The aim of this part of the work was to locate the biaxial strain in the (0001) plane for which the volume per atom of Si5P6O25 (R-3) equals 12.843 Å³ within a tolerance of 0.030 Å³. The calculations were carried out with PBE in Quantum ESPRESSO 7.5. Since runs are possible only at 0, +1.2, +2.4 and +3.6 %, the answer is restricted to these values.

Starting at 0 %, we obtain 12.450 Å³. It is known that stretching a crystal usually gives it more volume. As the current result was too low, this pointed to +2.4 % as the next setting, and the run there gave 12.853 Å³. This is close enough to the target of 12.843 Å³ to fall within the tolerance, which ended the search. An interpolation between the calculated points places the exact value of 12.843 Å³ at approximately +2.34 %.